For TaNbCo6 (P4/mmm), the lattice parameter a depends on the pressure. The search seeks a lattice parameter a of 3.62 Å, within 0.01 Å. The calculations use GPAW with PBE. Calculations are available only at 0, 4, 8, 12 and 16 GPa.

A first calculation at 0 GPa yields 3.64 Å.

The last result was too high. In general, pressure usually shortens the lattice parameters. This led to 8 GPa as the next setting, with a result of 3.60 Å.

A straight line through the last two runs reaches the target at about 4.0 GPa. The nearest available setting is 4 GPa. It gives 3.62 Å.

This is close enough to the target. The search took three runs in all.